The objective was a band gap of 7.33 eV, within 0.10 eV, from one of 12 crystals of space group P2_1/c that contain oxygen. Candidates were calculated one after another in VASP with HSE06. Structural relaxation had been done separately, with PBEsol.

For all candidates, the mean atomic mass was available beforehand, as listed below.

```
candidate  mean atomic mass (u)
HfTiPb2O6                    74
BaLa2ZrO6                    60
GeTe2O6                      47
TiO2                         27
YScGa2O6                     37
PbS2O5                       44
SiAs2O7                      29
ScAl2InO6                    31
SiP2O7                       20
PbTe2O5                      68
PbSe2O5                      56
HfTaO4                       71
```

Among crystals of space group P2_1/c that contain oxygen, earlier data showed mean atomic mass and band gap mostly moving in opposite directions: a higher mean atomic mass usually meant a smaller band gap. Candidates were picked accordingly.

Run one was done for BaLa2ZrO6 and gave 3.76 eV.

To bring the value up, a lower mean atomic mass was needed. SiP2O7, at 20 u, was calculated and returned 7.33 eV.

This crystal satisfied the criterion, and the search was closed.